The question for this part of the work was which of 8 crystals of three elements reaches an effective electron mass of 0.6 mₑ, within 0.1 mₑ. We answered it with rVV10 calculations in Quantum ESPRESSO 7.5, one candidate after another. We took the crystal structures as relaxed earlier with PBEsol. The table below lists the band gap of the candidates, taken from calculations carried out earlier.

| candidate | structure | band gap (eV) |
|---|---|---|
| Cd2As2O7 | C2/m | 1.587 |
| HfTiO4 | R-3m | 1.555 |
| Be4Te3Se | P-4m2 | 1.794 |
| LaYO3 | P-3m1 | 3.861 |
| Mg2As2O7 | C2/m | 3.207 |
| KLaS2 | R-3m | 2.541 |
| GaIn2P3 | I-4m2 | 0.741 |
| KBrO3 | R3m | 3.560 |

For crystals of three elements, previous results indicate that the effective electron mass tends to be larger where the band gap is larger, and the choice of the next candidate followed this trend.

The search opened with Cd2As2O7, which gave 0.3 mₑ. The result was too low. We therefore chose a candidate with a larger band gap, KLaS2 with 2.541 eV, and obtained 0.6 mₑ. The search therefore stopped with this crystal as the one being looked for.